## Finding the strain along [100] under uniaxial stress at which Ni3Pt5Si6Ge2 (Pm) reaches a target volume per atom

The question here is at which strain along [100] under uniaxial stress the volume per atom of Ni3Pt5Si6Ge2 (Pm) reaches 14.439 Å³, within 0.007 Å³. Calculations with PET-OMat-S in UPET are used to answer it. Only the settings -2.4, -1.2, 0, +1.2 and +2.4 % were available for the runs.

At 0 %, the first run yields 14.510 Å³.

It is known that stretching a crystal usually gives it more volume. With the present value too high, the next run therefore uses -2.4 %, which yields 14.442 Å³.

Here the tolerance is met, and the search stops after two runs in total.